For Si3SnO8 (C2/m), the share of Si replaced by Ge is sought at which the lattice parameter b equals 5.81 Å within a tolerance of 0.02 Å. The calculations use PBEsol in VASP 6.6.1. At settings other than 0, 33.3, 66.7 and 100 %, no runs could be done.

At 0 %, the first calculation yields 5.68 Å. Since the search began at an end of the range and the result there is too low, only one side of the range is left to examine. The calculation at 66.7 % gives 5.86 Å. By a linear estimate based on the last two runs, the target lies at about 48 %. The next run is therefore at 33.3 %, with the result 5.78 Å. Between the adjacent settings 33.3 % and 66.7 % the result passes the target of 5.81 Å without either value lying within the tolerance. The nearest result is that of 33.3 %, 5.78 Å. Interpolating linearly, the target would be reached at about 46 %.